Adjustment of strain along [100] under uniaxial stress for a prescribed volume per atom of LaHfNO2 (I2_12_12_1)

Calculations with r2SCAN in VASP were used to determine the strain along [100] under uniaxial stress at which the volume per atom of LaHfNO2 (I2_12_12_1) reaches 13.834 Å³, within 0.008 Å³. No settings other than -1, -0.5, 0, +0.5 and +1 % were considered in the calculations.

The value obtained in the first run, at 0 %, is 13.798 Å³. The next run used +1 %, which gave 13.877 Å³. This setting was chosen on the side indicated by physics, since stretching a crystal usually gives it more volume and the preceding value was too low.

The target is estimated at about +0.46 % by a straight line through the two latest runs. The nearest setting that can be used is +0.5 %, and it gives 13.837 Å³. The target 13.834 Å³ is thereby reached within the tolerance, and no further runs were made.